This study searches 10 cadmium-doped crystals that contain sulfur for a change in volume per atom of -3.07 % within 0.10 %. Each candidate is evaluated in turn with r2SCAN+D3(BJ) as implemented in the unnamed code. For each candidate, the distance to the site's neighbours is already available from earlier calculations and is reported below.

```
candidate	crystal structure	defect	mean distance to neighbours (Å)
Bi2Sb2Te5S	Cm	Cd-doped, cell of 30 atoms	3.0580
ZnS	P6_3mc	Cd-doped, cell of 48 atoms	2.4767
As2S3	P2_1/c	Cd-doped, cell of 40 atoms	2.5534
Zn2In2S5	R3m	Cd-doped, cell of 36 atoms	2.5031
InS	Pnnm	Cd-doped, cell of 32 atoms	2.6469
SnS2	P6_3mc	Cd-doped, cell of 54 atoms	2.6169
GaS	P6_3/mmc	Cd-doped, cell of 32 atoms	2.4998
ZnGa2S4	P-42m	Cd-doped, cell of 28 atoms	2.4931
WS2	P6_3/mmc	Cd-doped, cell of 24 atoms	2.5559
Al8Se5S3	P3m1	Cd-doped, cell of 48 atoms	2.6115
```

The choice of candidates is guided by the observation, from earlier results for cadmium-doped crystals that contain sulfur, that a larger distance to the site's neighbours tends to coincide with a smaller change in volume per atom.

1. The search starts with Cd-doped GaS, yielding 0.32 %.
2. With the value too high, a larger distance to the site's neighbours is sought, and Cd-doped InS (2.6469 Å) is selected. It returns -3.08 %.

As this matches the target within the tolerance, the crystal sought has been found and the search terminates.